## Finding the pressure at which LiZn4Bi2P (P4/mmm) reaches a given mean nearest-neighbour distance

The task is to determine at which pressure the mean nearest-neighbour distance of LiZn4Bi2P (P4/mmm) comes to 2.57 Å within 0.01 Å. Each run is a PBEsol calculation in VASP. Only the settings 0, 1.5, 3 and 4.5 GPa are open to calculation, so the search proceeds over this list alone.

A first calculation at 0 GPa yields 2.61 Å. So far the value is too high. Since pressure usually brings the atoms closer together, the next setting should lie on the side that corrects this, and we therefore try 3 GPa, which gives 2.53 Å.

If the last two results are joined by a straight line, the target falls at about 1.5 GPa. We calculate at 1.5 GPa, the available setting nearest to it, and get 2.57 Å. That is close enough to 2.57 Å to meet the tolerance, and the search is therefore finished.